### Screening films that contain aluminium by ionisation energy

Which of 9 films that contain aluminium has an ionisation energy of 7.4 eV, within 0.1 eV? Ionisation energy is calculated one candidate at a time with r2SCAN in the unnamed plane-wave code. From earlier calculations, the candidates have the following band gaps.

| candidate | crystal structure | film | band gap (eV) |
|---|---|---|---|
| Al2PN(11-20) | P3m1 | 8.7 Å | 1.5 |
| AlGa2SbAs2(11-20) | P3m1 | 10.3 Å | 0.9 |
| AlGaInP3(010) | Imm2 | 5.9 Å | 0.7 |
| Al2GaInSbAs3(010) | Cm | 6.2 Å | 0.6 |
| AlGaIn3Sb5(11-20) | R3m | 9.0 Å | 1.0 |
| ScAlIn2N4(010) | Cm | 8.5 Å | 1.5 |
| AlP(10-10) | wurtzite | 6.7 Å | 2.2 |
| Cs3AlF6(110) | Fm-3m | 9.8 Å | 5.8 |
| TaAlO4(010) | Pbcn | 16.9 Å | 3.8 |

The choice is guided by earlier results for films that contain aluminium: where the band gap is larger, the ionisation energy is mostly higher.

Run 1 is Al2GaInSbAs3(010), with ionisation energy at 5.3 eV.

That is too low, so the next candidate has a larger band gap: TaAlO4(010), with 3.8 eV. It gives 7.3 eV.

This is the crystal sought, found after two runs.